# Screening films that contain selenium for a target ionisation energy

Among 11 films that contain selenium, the aim is to find one whose ionisation energy is 6.63 eV, within 0.06 eV. Each candidate is calculated in turn with r2SCAN using the unnamed code.

The candidates and their band gap, as found in earlier calculations, are as follows.

<table>
<tr><th>candidate</th><th>crystal structure</th><th>film</th><th>band gap (eV)</th></tr>
<tr><td>Cd5SeS4(11-20)</td><td>R3m</td><td>6.3 Å</td><td>2.1</td></tr>
<tr><td>Pb7SeS6(110)</td><td>C2/m</td><td>8.3 Å</td><td>1.4</td></tr>
<tr><td>Zn2SeS(11-20)</td><td>P3m1</td><td>5.8 Å</td><td>3.0</td></tr>
<tr><td>AlAgSe2(110)</td><td>I-42d</td><td>6.4 Å</td><td>1.9</td></tr>
<tr><td>Al2CuAsSe2(100)</td><td>I-4m2</td><td>7.9 Å</td><td>0.2</td></tr>
<tr><td>In2CuAsSe2(100)</td><td>I-4m2</td><td>4.2 Å</td><td>0.7</td></tr>
<tr><td>Zn4CdTe4Se(100)</td><td>Imm2</td><td>6.4 Å</td><td>2.1</td></tr>
<tr><td>Zn2BeTeSe2(11-20)</td><td>P3m1</td><td>4.0 Å</td><td>3.2</td></tr>
<tr><td>BeCdHgSe3(11-20)</td><td>P3m1</td><td>8.1 Å</td><td>1.7</td></tr>
<tr><td>Sc2Ge2Te4Se(010)</td><td>Cm</td><td>11.5 Å</td><td>1.3</td></tr>
<tr><td>MgCdSeS(11-20)</td><td>P3m1</td><td>4.2 Å</td><td>3.3</td></tr>
</table>

For films that contain selenium, earlier results suggest that the ionisation energy is mostly higher where the band gap is larger. The choice of candidates follows this trend.

The calculation for Zn2BeTeSe2(11-20), the first candidate, gives 6.04 eV.

To bring the value up, a crystal with a larger band gap is chosen: MgCdSeS(11-20), at 3.3 eV. It gives 6.61 eV.

This is the crystal the search was looking for, found after two runs.